The aim here is to find the pressure at which AlGa2In2P5 (R3m) has a minimum direct gap of 0.804 eV, give or take 0.006 eV. Each run uses PBE in VASP. Runs can be done only at 0, 0.5, 1 and 1.5 GPa, and at no other settings.

At 0 GPa, the first result is 0.754 eV. Run one used an extreme setting, and its value was too low. That leaves settings on one side only, and 0.5 GPa comes next, giving 0.787 eV. The result moved toward the target without reaching it, so 1 GPa comes next. It gives 0.819 eV. Between 0.5 GPa and 1 GPa, two adjacent settings, the result passes 0.804 eV, yet neither one lands within tolerance. The nearest is 1 GPa, giving 0.819 eV. A linear estimate places the crossing near 0.77 GPa.